Question: at which biaxial strain in the (0001) plane does the density of Ge (P6_3/mmc) reach 4.89 g/cm³, within 0.02 g/cm³? Calculations with PBE in CP2K 2026.2 answer it. Runs can be made only at 0, +1.5, +3 and +4.5 %. Settings in between cannot be run.

The search begins at +4.5 %, with a result of 4.65 g/cm³. Because stretching a crystal usually lowers its density and the current value is too low, the next setting to try is +3 %. This yields 4.77 g/cm³. From the last two runs, a straight line puts the target at about +1.5 %. At +1.5 % the value is 4.89 g/cm³. The result is close enough to the target 4.89 g/cm³. No further run is needed.